Question: at which biaxial strain in the (100) plane does the mean nearest-neighbour distance of TiMoN2 (Cc) reach 2.128 Å, within 0.002 Å? Calculations with r2SCAN in VASP answer it. Runs are available only at -1.5, -0.75, 0, +0.75 and +1.5 %.

At 0 %, the first run gives 2.133 Å. The value is too high, and stretching a crystal usually moves its atoms apart. So -0.75 % comes next. It gives 2.125 Å. No available setting hits 2.128 Å. Between -0.75 % and 0 % the result crosses the target, but both ends fall outside the tolerance. Nearest: -0.75 %, 2.125 Å. Straight-line estimate: about -0.47 %.